Finding a crystal with a given electronic permittivity among crystals of space group Immm

The question was which of 9 crystals of space group Immm has an electronic permittivity of 6.6, within 0.1. The electronic permittivity was calculated with PBE in VASP 6.6.1, for one candidate at a time.

The table below gives the band gap for each candidate, as obtained in earlier calculations.

\begin{tabular}{lr}
\hline
candidate & band gap (eV) \\
\hline
Mg2ZnO3 & 2.668 \\
Li2PdS2 & 0.595 \\
Mg2ZnS3 & 1.398 \\
TiGe3O8 & 1.589 \\
CaMg3F8 & 6.623 \\
TiSi3O8 & 1.732 \\
Hf2GeSnO8 & 1.865 \\
TiSn3O8 & 1.681 \\
Al2InN3 & 2.373 \\
\hline
\end{tabular}

For crystals of space group Immm, a larger band gap has been found in earlier results to go mostly with a lower electronic permittivity. The choice was guided by this. A value of 3.8 was obtained for Mg2ZnO3, the first candidate. Too low, so the search moved to a smaller band gap, choosing Li2PdS2 at 0.595 eV. It gave 7.6. A straight line through the last two results puts the target at a band gap of about 1.141 eV. Of the candidates left, Mg2ZnS3 comes nearest (1.398 eV), and it gave 6.6. The tolerance is met, so this is the crystal that was being looked for.